### Pressure needed for a target volume per atom of SrSc2SnO6 (R32)

Task: set the pressure so that the volume per atom of SrSc2SnO6 (R32) is 12.5 Å³, within 0.1 Å³. Method: rigid-ion Morse. Program: LAMMPS. Calculations can be done at 0, 4, 8 and 12 GPa and at no other setting.

At 12 GPa, the first run gives 12.0 Å³.

Result so far: too low. From physics, pressure lowers the volume per atom. The search therefore continues with 4 GPa, which gives 12.5 Å³.

This is close enough. The search stops.